**Finding a given formation energy among crystals of space group P4/mmm**

The task is to find, among 9 crystals of space group P4/mmm, one with a formation energy of -0.45 eV/atom, within 0.10 eV/atom. Candidates are calculated one by one with LDA in the unnamed code. The following table gives the mean atomic mass, known in advance, for all candidates:

```
candidate   mean atomic mass (u)
Sr3Fe2CuO6                    45
Zr3GeO8                       40
Mn4Co3Pt                      74
Al5Sb4As                      70
K2TaNbO6                      45
ZnAg                          87
Na2TaNbO6                     42
ZnHg                         133
MnZnS2                        46
```

We rely on a trend seen in crystals of space group P4/mmm. There, the formation energy is mostly higher when the mean atomic mass is higher. The trend applies only to crystals of space group P4/mmm. For the first candidate, Mn4Co3Pt, the formation energy is 0.10 eV/atom. Too high. Next comes Al5Sb4As, whose mean atomic mass is lower at 70 u. Its result is 0.15 eV/atom. The result for Al5Sb4As moved away from the target, against the rule of thumb. So the mean atomic mass is not all that counts. The search continues. Since the result is too high, the next choice is MnZnS2, with a lower mean atomic mass of 46 u. The calculation gives -0.50 eV/atom. This crystal is the one we were looking for. The search ends after three runs.